### Biaxial strain in its plane as a handle on the electron affinity of SnSb2Te4 (single layer)

At which biaxial strain in its plane does the electron affinity of SnSb2Te4 (single layer) come to 4.49 eV, within 0.04 eV? Calculations with HSE06@PBE in GPAW 26.7.0 answer this. Before these calculations, the structures had been relaxed with another method, PBEsol. The settings that can be run are -1.5, 0, +1.5 and +3 %, and nothing in between.

We start at 0 % and obtain 4.02 eV. Next, to find out which way to move from a value that is too low, we run at −1.5 %: 3.76 eV. The last two runs, joined by a straight line, point to about +2.7 %. At +3 %, the nearest setting available, the result is 4.51 eV. This result lies within the tolerance, and the search ends here.